## Finding a crystal with a target net spin moment per atom among crystals that contain lanthanum

To find a net spin moment per atom of 3.191 μB, within 0.040 μB, among 10 crystals that contain lanthanum, I ran PBEsol calculations in FLEUR for one candidate after another.

From earlier calculations, the density of states near the Fermi level is already available for all candidates:

\begin{tabular}{lrr}
\hline
candidate & structure & DOS within 0.2 eV of the Fermi level (states/eV per atom) \\
\hline
LaCoCuGe2 & I-4m2 & 0.7 \\
LaFeNi4 & P-6m2 & 1.0 \\
LaMnSi2 & Cmcm & 0.4 \\
LaVO3 & cubic perovskite & 0.5 \\
LaInNi2O6 & R3 & 0.4 \\
La2NiO4 & I4/mmm & 0.5 \\
LaLuFe4 & F-43m & 1.0 \\
LaSm & P4/mmm & 4.6 \\
LaFeS3 & cubic perovskite & 0.8 \\
La2MnFeSi2 & P-4m2 & 1.1 \\
\hline
\end{tabular}

The choice of the next candidate is guided by earlier results for crystals that contain lanthanum, in which a higher density of states near the Fermi level mostly coincided with a larger net spin moment per atom.

The first candidate is LaInNi2O6, with a calculated net spin moment per atom of 0.062 μB.

The value is too low. Moving to a higher density of states near the Fermi level, the next candidate was La2MnFeSi2, with 1.1 states/eV per atom, and it gave 0.297 μB.

That is too low, so the next candidate should have a higher density of states near the Fermi level: LaSm, at 4.6 states/eV per atom. It gave 3.214 μB.

This crystal is accordingly the one that was being looked for, and no further candidates need to be examined.